The task is to find the strain along [0001] under uniaxial stress that gives ScFeBi2O6 (R3) a volume per atom of 13.52 Å³ within 0.01 Å³. Each run is a PET-OMat-S calculation in UPET 0.3.1. We can run the calculations at -1.5, -0.75, 0, +0.75 and +1.5 % and at no other setting.

The first run, at 0 %, gives 13.47 Å³. So far the value is too low. The next setting follows from the fact that stretching a crystal usually gives it more volume, which points to +1.5 %. Its result is 13.61 Å³. From the last two runs, a linear estimate lands at about +0.54 %. At +0.75 %, the closest setting available, the result is 13.54 Å³. Neither 0 % nor +0.75 % gets within the tolerance of the target value 13.52 Å³, although the target lies between their results and no setting lies between them. +0.75 % is nearer, at 13.54 Å³. Linear interpolation between the two gives about +0.54 %.